The question here is which biaxial strain in the (0001) plane brings the volume per atom of BiSbTe2Se (R3m) to 30.88 Å³, with a tolerance of 0.03 Å³. The runs were done with PBE+D3(BJ) in VASP. The set of possible settings is limited to -0.75, 0, +0.75 and +1.5 %.

The first run, at 0 %, gives 30.68 Å³. The value so far is too low. Since stretching a crystal usually gives it more volume, the next run uses +1.5 %, which gives 31.07 Å³.

A linear estimate from the last two runs puts the target near +0.77 %. We run at +0.75 %, the closest setting available, and get 30.87 Å³. This result is close enough to 30.88 Å³, so we stop here.